### Finding the biaxial strain in the (100) plane that gives Si4GeC5 (Cm) the wanted mean nearest-neighbour distance

The goal is a mean nearest-neighbour distance of 1.8446 Å for Si4GeC5 (Cm), within 0.0010 Å. We change the biaxial strain in the (100) plane and calculate the mean nearest-neighbour distance with PET-OMat-S, using UPET. The available settings are 0, +1.5, +3 and +4.5 %. No other values can be used.

The search starts at 0 %, with a result of 1.8253 Å. The current value is too low. Because stretching a crystal usually moves its atoms apart, the next setting is +1.5 %. This run gives 1.8352 Å. A straight line through the last two runs reaches the target at about +2.9 %. The nearest available setting is +3 %. It gives 1.8449 Å. This is close enough to 1.8446 Å. We stop after three runs.

All runs are collected in the following table, in the order in which they were made.

| strain (%) | mean nearest-neighbour distance (Å) |
|---|---|
| 0 | 1.8253 |
| 1.5 | 1.8352 |
| 3 | 1.8449 |